Sought: a crystal among 11 crystals of the CsCl type with a density of 13.084 g/cm³, to within 0.400 g/cm³. Calculations use PW91 in SIESTA 5.4.2, one candidate after another.

Already available for each candidate is its mean atomic mass, as follows.

```
candidate  mean atomic mass (u)
ReW                         185
CoPt                        127
GaIr                        131
TiAu                        122
FeCo                         57
VW                          117
GaRu                         85
TaAu                        189
MgAg                         66
LaAg                        123
TiAg                         78
```

Within crystals of the CsCl type, mean atomic mass and density mostly rise together in earlier results, with a higher mean atomic mass giving a higher density. This guides which candidate comes next. Calculated first, CoPt gives a density of 15.339 g/cm³. Since the value is too high, VW follows, with its lower mean atomic mass of 117 u. The result is 13.234 g/cm³. This crystal is the one that was looked for, so the search ends here.